### A beginner's guide to choosing among crystals of space group I-4m2 by volume per atom

Using SevenNet-l3i5 in SevenNet 0.13.0, we calculate the volume per atom of one candidate at a time, looking among 12 crystals of space group I-4m2 for one that gives 15.58 Å³ within 0.80 Å³. Before starting, it helps to list what we already know: the mean atomic mass of every candidate.

| candidate | mean atomic mass (u) |
|---|---|
| GaIn2Bi2P | 125 |
| Al2InSbAs2 | 73 |
| MgZn2S3 | 42 |
| Al2InSb3 | 89 |
| Si9C | 26 |
| LaTaO4 | 64 |
| GeBi2Te2Se2 | 129 |
| HfSiO4 | 45 |
| GdNiRuSi2 | 75 |
| YTaSi2O8 | 38 |
| Ge4Sn | 82 |
| BaSrCu4O4 | 54 |

Earlier results tell us something helpful about crystals of space group I-4m2: those with a higher mean atomic mass mostly have a larger volume per atom. We let this guide the search.

Starting with LaTaO4, we get a volume per atom of 16.47 Å³. We are above the target, so we go to BaSrCu4O4, whose mean atomic mass of 54 u is lower. This gives 16.11 Å³. The search ends with BaSrCu4O4, at 16.11 Å³. That meets the target, and it needed two runs.